Finding the pressure at which PbSe (rock salt) reaches a target volume per atom

At which pressure does the volume per atom of PbSe (rock salt) reach 27.5 Å³, within 0.1 Å³? We answer this with PBEsol calculations in VASP. The settings you can choose from are 0, 2, 4 and 6 GPa, and nothing in between can be run.

At 4 GPa, the first calculation gives 26.6 Å³.

At this point the result is too low, and pressure lowers the volume per atom. The search therefore continues with 2 GPa, which yields 27.5 Å³. This is within the tolerance, so the search ends here.